Calculations with PBEsol in VASP determine the biaxial strain in the (001) plane at which SnSiO4 (Cmmm) has a minimum direct gap of 2.25 eV, to within 0.03 eV. The available settings are limited to -3, -2, -1 and 0 %.

At 0 % the result is 2.07 eV. The first run used the setting at one end of the range, and its value came out too low. That leaves only the settings on one side, so -2 % is tried next. It gives 2.41 eV. By a linear estimate the target lies at about -1.1 %. The next run is at the nearest available setting, -1 %: 2.24 eV. The target was 2.25 eV. This result is within tolerance, and the search stops here.